We search 10 crystals that contain nitrogen for a band gap of 0.965 eV, within 0.100 eV, calculating one candidate at a time with LDA in CP2K. The calculations use crystal structures that had already been relaxed with another method, r2SCAN+rVV10. Each candidate's mean atomic mass is known already. These values are listed below.

```
candidate   structure  mean atomic mass (u)
AlBN2           P-62m                  16.5
InBN2            C2/m                  38.4
InB2N3           Cmcm                  29.7
AlBN2            C2/m                  16.5
GaBSbN           P3m1                  54.1
H2C9S2I2N2        P-1                  26.8
GaBN2            C2/m                  27.1
ScBN2           P-62m                  20.9
InBN2            P3m1                  38.4
GaB5AsN5         P3m1                  22.4
```

Among crystals that contain nitrogen, a higher mean atomic mass has mostly gone together with a smaller band gap in earlier results. This trend, which we apply only within crystals that contain nitrogen, guides our choice. For the first candidate, AlBN2 (C2/m), the calculation gives 3.103 eV. The value is too high. A higher mean atomic mass should help, so we take InBN2 (C2/m), whose mean atomic mass is 38.4 u, and obtain 0.194 eV. A linear estimate based on the last two results gives a mean atomic mass of about 32.6 u, and InB2N3, with 29.7 u, is closest among the remaining candidates. Its result is 0.793 eV. Drawing a straight line through the last two results, we expect the target near a mean atomic mass of 27.2 u. The closest remaining candidate is GaBN2 (27.1 u), which yields 2.360 eV. After four runs, the search stops without finding the crystal it was meant to find. The rule behind the search and the values obtained so far place the wanted mean atomic mass between 27.1 u and 29.7 u, but no remaining candidate has a mean atomic mass in that range. Of the crystals computed, InB2N3 came closest, with 0.793 eV.